# Finding the biaxial strain in the (0001) plane that gives GaBAs2 (R3m) a set longitudinal speed of sound

The biaxial strain in the (0001) plane is sought at which the longitudinal speed of sound of GaBAs2 (R3m) comes to 5.732 km/s (tolerance 0.010 km/s). Method: PBEsol in Quantum ESPRESSO 7.5. Runs can be made at 0, +0.8, +1.6 and +2.4 % only.

A first run at 0 % yields 5.801 km/s. Since the first run, at an end setting, already gave a value that is too high, only one side is left. Next: +1.6 %, giving 5.645 km/s. The last two runs, joined by a straight line, point to about +0.71 %. At +0.8 %, the closest available, the result is 5.725 km/s. The result is close enough to 5.732 km/s, so the search is complete after three runs.